Among 13 films with (110) faces, the aim is to find one whose surface energy is 1.5 J/m², within 0.1 J/m². Each candidate is calculated in turn with PBE using Quantum ESPRESSO 7.5. The candidates and their mean nearest-neighbour distance, as found in earlier calculations, are as follows.

| candidate | crystal structure | film | mean nearest-neighbour distance (Å) |
|---|---|---|---|
| ScCu(110) | CsCl type | 18.5 Å | 2.7333 |
| HfTaSi(110) | Fmmm | 4.5 Å | 2.6604 |
| ScP(110) | rock salt | 11.3 Å | 2.6017 |
| CaSe(110) | rock salt | 10.5 Å | 2.9054 |
| Mo5As4(110) | I4/m | 6.8 Å | 2.5633 |
| TeSe(110) | P4/mmm | 11.6 Å | 2.8995 |
| WMo3(110) | P4/mmm | 4.5 Å | 2.5746 |
| RuGe(110) | CsCl type | 8.6 Å | 2.5769 |
| TiC(110) | rock salt | 10.7 Å | 2.1202 |
| CaO(110) | rock salt | 8.6 Å | 2.3115 |
| Al2InN3(110) | Cmc2_1 | 14.7 Å | 1.9231 |
| Ba3ZnP2S(110) | P4/mmm | 9.9 Å | 2.7239 |
| MgO(110) | rock salt | 9.0 Å | 2.0477 |

In earlier results for films with (110) faces, mean nearest-neighbour distance and surface energy have mostly moved in opposite directions, a larger mean nearest-neighbour distance going with a lower surface energy. This helps decide which candidate to try.

For the first candidate, TeSe(110), the result is 0.1 J/m². The value falls short of the target. Next is Mo5As4(110), which has a smaller mean nearest-neighbour distance (2.5633 Å), and it gives 1.1 J/m². By a linear estimate from the last two results, the target lies near a mean nearest-neighbour distance of 2.4288 Å. The closest remaining candidate is CaO(110) (2.3115 Å), which gives 1.5 J/m². That matches the target of 1.5 J/m², and the search stops with this crystal.